This search goes through 12 crystals of the NiAs type looking for a maximum zone-centre phonon frequency without LO shift of 460.72 cm⁻¹ (tolerance 10.00 cm⁻¹). Each candidate is calculated on its own, using r2SCAN in the unnamed code.

Known mean atomic mass values for the candidates:

<table>
<tr><th>candidate</th><th>mean atomic mass (u)</th></tr>
<tr><td>BaO</td><td>77</td></tr>
<tr><td>RhPb</td><td>155</td></tr>
<tr><td>NbTe</td><td>110</td></tr>
<tr><td>TiS</td><td>40</td></tr>
<tr><td>AlP</td><td>29</td></tr>
<tr><td>NbSe</td><td>86</td></tr>
<tr><td>AlAs</td><td>51</td></tr>
<tr><td>ZrSe</td><td>85</td></tr>
<tr><td>ZrC</td><td>52</td></tr>
<tr><td>NiSn</td><td>89</td></tr>
<tr><td>NbS</td><td>62</td></tr>
<tr><td>AuSn</td><td>158</td></tr>
</table>

In earlier results for crystals of the NiAs type, those with a higher mean atomic mass mostly showed a lower maximum zone-centre phonon frequency without LO shift. So we lean on the mean atomic mass when choosing.

1. The first run is RhPb, giving 179.22 cm⁻¹.
2. Too low, so we chose BaO, with a lower mean atomic mass of 77 u. It gives 432.07 cm⁻¹.
3. The linear estimate points to a mean atomic mass of about 68 u. Closest among the rest is NbS, with 62 u. Result: 378.52 cm⁻¹.
4. That went the wrong way for NbS. Mean atomic mass clearly isn't the whole story, but the search goes on. Since the result falls short of the target, the search turns to TiS, whose mean atomic mass is lower, at 40 u. Its result is 346.35 cm⁻¹.
5. Not what the rule of thumb predicted: TiS is further off. Mean atomic mass isn't everything here. On to the next. To raise the result, a candidate with a lower mean atomic mass was selected: AlP, with 29 u. It gives 455.52 cm⁻¹.

So this crystal is the one the search was after. Done after five runs.